Finding a crystal with the wanted electron affinity among films that contain gallium

This page follows a search among 9 films that contain gallium for an electron affinity of 2.98 eV, within 0.04 eV. Each candidate gets its own HSEsol calculation in VASP 6.6.1. We relax the crystal structures with PBEsol before these calculations. The following table gives the band gap of the candidates, taken from earlier calculations.

```
candidate           crystal structure                   film  band gap (eV)
AlGa2SbAs2(010)                  Imm2                 10.3 Å            1.1
Ga2In2AsPN2(11-20)                  –  7 Å, P at the surface            0.4
GaB2As3(110)                   Cmc2_1                 16.1 Å            1.4
GaAs(110)                 zinc blende                  4.0 Å            2.2
AlGaPN(11-20)                    P3m1                  3.5 Å            3.3
Al3Ga2As3P2(100)                 Imm2                  7.9 Å            1.7
Ga4InSbAs4(11-20)                 R3m                  8.3 Å            1.4
GaInAs2(100)                   Pmn2_1                  6.2 Å            0.9
GaIn2As3(11-20)                  P3m1                  4.2 Å            2.2
```

Earlier results for films that contain gallium show that those with a larger band gap mostly have a smaller electron affinity. We use this to guide the choice.

1. We begin with Al3Ga2As3P2(100) and obtain an electron affinity of 4.06 eV.
2. Too high, so we pick AlGaPN(11-20), with a larger band gap of 3.3 eV, and get 2.97 eV.

That makes this crystal the one we want, and we stop here.